### A screen of crystals that contain arsenic for a chosen maximum zone-centre phonon frequency without LO shift

The task: find, among 11 crystals that contain arsenic, one with a maximum zone-centre phonon frequency without LO shift of 873.2 cm⁻¹, to within 7.0 cm⁻¹. Each candidate is calculated separately with PET-OMat-S in UPET 0.3.1.

For every candidate, we already know the mean atomic mass:

```
candidate    structure  mean atomic mass (u)
Ga3In3As5P        Pmm2                 79.93
B8Sb3As4N         P3m1                 47.84
Mg2ZnAs2        I4/mmm                 52.77
Ga4InAs5           R3m                 76.83
NaFeNiAs2        I-4m2                 57.47
NiCu3Sb3As5         Pm                 82.44
Ga5SbAs3P          R3m                 72.61
BaCoCuAs2        I-4m2                 81.93
AlGa5As3P3          Cm                 57.77
AlGa2As2P         Imm2                 57.87
Ga2InSbAs2          Cm                 87.64
```

Among crystals that contain arsenic, earlier results link mean atomic mass and maximum zone-centre phonon frequency without LO shift: those with a higher mean atomic mass mostly have a lower maximum zone-centre phonon frequency without LO shift. This helps us pick. First candidate: NiCu3Sb3As5. Result: 245.3 cm⁻¹. Since the result is too low, we choose a crystal with a lower mean atomic mass. This is B8Sb3As4N, at 47.84 u. Its result is 873.9 cm⁻¹. That matches the target. The search stops here.